For Ba2CoWO6 (Fm-3m), we look for the biaxial strain in the (001) plane that gives a strain normal to the plane of 0.94 % within 0.20 %. The strain normal to the plane is calculated with PBEsol, using VASP. Only the following settings can be used in a run: -1.5, -0.75, +0.75 and +1.5 %.

Run 1 is at +0.75 % and gives −0.88 %.

The next run uses −1.5 % and gives 1.90 %. This choice follows from two facts: the value so far is too low, and a crystal that is stretched in a plane usually gets thinner across it.

A linear estimate from the last two runs puts the target near −0.72 %. We use the closest available setting, −0.75 %. It gives 0.94 %.

This lies within the tolerance around the target, and the search is complete after three runs.